Target: a mean nearest-neighbour distance of 2.542 Å for Al7NiPt2Ru4 (P4mm), tolerance 0.001 Å. Variable: pressure. Calculations: PBEsol in VASP. Calculations can be carried out for 0, 2, 4 and 6 GPa only, and at no other setting.

Run 1 at 0 GPa: 2.549 Å. Pressure usually brings the atoms closer together. With the value too high, this points to 4 GPa as the next setting. Result: 2.534 Å. Drawing a straight line through the last two points puts the target near 1.9 GPa. The run at 2 GPa, the closest available setting, gives 2.542 Å. The result meets the target of 2.542 Å within tolerance. The search ends after three runs.